Using PBE in VASP 6.6.1, I look for the pressure at which the effective electron mass of HfWO5 (Pmn2_1) equals 0.706 mₑ, within 0.007 mₑ. Runs are available at 0, 4, 8 and 16 GPa and at no other setting.

My first run, at 0 GPa, gives 0.757 mₑ.

Because the first setting was already the last one available in its direction, a value that is too high leaves me with one side to search. I pick 4 GPa and obtain 0.707 mₑ.

Close enough: the search finishes here, after two runs in total.